Which pressure brings the lattice parameter c of WTeO6 (P4/mmm) to its target value

For WTeO6 (P4/mmm) we set out to find the pressure at which its lattice parameter c reaches 7.5235 Å, within 0.0090 Å, by calculation with SevenNet-0 in SevenNet 0.13.0. The set of settings we were able to run comprises 0, 5, 10 and 15 GPa and nothing else.

We began at 0 GPa and obtained 7.6495 Å. The value obtained so far was too high, and since pressure usually shortens the lattice parameters, the search moved to 5 GPa, which gave 7.5811 Å. A linear estimate from the latest two points places the target at roughly 9.2 GPa, and the run at the nearest setting, 10 GPa, returned 7.5219 Å. The result matches the target of 7.5235 Å within the tolerance, and with three runs made the search was finished.